My aim was to find a crystal among 10 films that contain antimony with an electron affinity of 4.116 eV, allowing a deviation of 0.040 eV. Each candidate was calculated separately with LDA in GPAW. The atomic positions and cell shapes come from a relaxation that I had done before with PBE. From earlier calculations, I already knew the band gap of each candidate. These values are listed here:

| candidate | crystal structure | film | band gap (eV) |
|---|---|---|---|
| In2SbAs(11-20) | P3m1 | 9.1 Å | 0.788 |
| InSb(11-20) | wurtzite | 9.4 Å | 0.913 |
| In6BiSb3P2(11-20) | – | 7 Å, P at the surface | 0.367 |
| Al2SbAs(100) | P-4m2 | 19.1 Å | 0.604 |
| GaInSbP(11-20) | R3m | 6.4 Å | 0.209 |
| CdSnSb2(11-20) | R3m | 4.7 Å | 0.698 |
| In3SbP2(11-20) | P3m1 | 8.7 Å | 0.826 |
| Ga5Sb2As3(110) | – | 10 Å, Sb at the surface | 0.281 |
| CaGa2Sb2(11-20) | R-3m | 4.4 Å | 0.799 |
| KSbS2(001) | C2/c | 14.8 Å | 1.309 |

For films that contain antimony, earlier results suggest that the electron affinity is mostly smaller when the band gap is larger. I used this rule to pick candidates. I began the search with CaGa2Sb2(11-20) and obtained 3.642 eV. Because the result was too low, I looked for a smaller band gap and chose In6BiSb3P2(11-20) at 0.367 eV. I got 4.667 eV. A straight line through the last two results puts the target at a band gap of about 0.599 eV. Of the candidates left, Al2SbAs(100) (0.604 eV) comes nearest, and it gave 4.485 eV. To bring the result down, I went to In2SbAs(11-20), which has a larger band gap (0.788 eV). Its result was 4.331 eV. In the end, the search gave no crystal in the range I needed. My results and the search rule placed the wanted band gap between 0.788 eV and 0.799 eV, and none of the candidates still open to me has a value there. The nearest result I obtained belongs to In2SbAs(11-20), with 4.331 eV.